Target: a volume per atom of 15.34 Å³, within 0.60 Å³, among 13 crystals that contain zinc. Each candidate is calculated with LDA in CP2K 2026.2, one after the other. Each candidate's mean atomic mass is available in advance and appears in the table below.

```
candidate     structure  mean atomic mass (u)
Zn2CdO3              Cm                    49
ZnGaCu             Pmmm                    66
ZnGeSb2           I-42d                    95
Zn2CdHgSe2S2       P3m1                    83
ZnPbTe2           P-4m2                   132
Zn2HgO3            P3m1                    63
MgZn3Se4           P3m1                    67
Zn2SnO4            Imma                    45
MgZn2CdSe4           Cm                    73
ZnInNiBi           P3m1                   112
ZnCu2GeTe4        I-42m                    97
ZnCd5O6           P-3m1                    60
Zn2SiGeAs4           Pc                    66
```

The choice of candidate follows a trend from earlier results for crystals that contain zinc: where the mean atomic mass is higher, the volume per atom is mostly larger as well. Calculation of ZnPbTe2 comes first and gives 34.83 Å³. Since the value is above the target, a crystal with a lower mean atomic mass is chosen next. This is ZnGaCu, at 66 u, and it gives 15.17 Å³. The value meets the target 15.34 Å³ within the tolerance, so this crystal is the result of the search.